**Finding the pressure at which PbAs2O6 (P-31m) attains a chosen mean nearest-neighbour distance**

At what pressure does PbAs2O6 (P-31m) reach a mean nearest-neighbour distance of 1.9135 Å, within 0.0010 Å? I addressed this with a series of PBEsol calculations in VASP 6.6.1. Calculations can be carried out only at the following settings: 0, 2.5, 5, 7.5 and 10 GPa.

I started the search at 0 GPa, which gave 1.9324 Å. Given that pressure usually brings the atoms closer together, and that the value so far was too high, the appropriate next setting was 5 GPa. At this setting I found 1.9167 Å. I continued in the same direction to 10 GPa, as the last step had not gone far enough. This yielded 1.9035 Å. Since the results at 5 GPa and 10 GPa bracket the target, I chose 7.5 GPa, which lies between them. It gave 1.9098 Å. Neither 5 GPa nor 7.5 GPa brought the result within the tolerance, although these adjacent settings bracket the target of 1.9135 Å. The best of the two is 5 GPa, at 1.9167 Å. By linear interpolation, the target would be met at approximately 6.2 GPa.